The search covered 11 crystals of four elements, and the aim was a band gap of 2.144 eV, within 0.100 eV. The band gap was obtained for each candidate in turn with HSE06@PBE in GPAW. The atomic positions and cells had been relaxed with PBEsol before the present calculations were made. The values of the mean atomic mass, known in advance for each candidate, are collected below.

```json
[
  {"candidate": "Ta2AlRhO8 (Imm2)", "mean atomic mass (u)": 51.65},
  {"candidate": "HfIn2SiO7 (Cm)", "mean atomic mass (u)": 49.84},
  {"candidate": "Mg2Hg2SeS3 (P3m1)", "mean atomic mass (u)": 78.12},
  {"candidate": "Y2AlGaAs4 (Cm)", "mean atomic mass (u)": 71.78},
  {"candidate": "K2NaAlH6 (Fm-3m)", "mean atomic mass (u)": 13.42},
  {"candidate": "Al2GaInN4 (P1)", "mean atomic mass (u)": 36.82},
  {"candidate": "Na2In3AgS6 (C2/m)", "mean atomic mass (u)": 57.56},
  {"candidate": "MgCdSeS (I2_12_12_1)", "mean atomic mass (u)": 61.94},
  {"candidate": "NbAg3Te2S2 (Cmm2)", "mean atomic mass (u)": 91.98},
  {"candidate": "Mg2SiSnN4 (Ama2)", "mean atomic mass (u)": 31.43},
  {"candidate": "Au6AsPS6 (R3)", "mean atomic mass (u)": 105.72}
]
```

Previous results had indicated that, among crystals of four elements, a higher mean atomic mass usually meant a smaller band gap, and candidates were chosen with this in view.

For K2NaAlH6, the first candidate, the band gap was 3.492 eV.

Too high a value led to HfIn2SiO7, whose mean atomic mass of 49.84 u was higher. The calculation gave 4.401 eV.

With HfIn2SiO7, the search moved away from the target, contrary to the rule of thumb. The mean atomic mass clearly did not account for everything, and the search continued. As the value was above the target, Au6AsPS6 was calculated next, having a higher mean atomic mass, 105.72 u. It gave 2.142 eV.

With this, the crystal in question had been found, and the search concluded.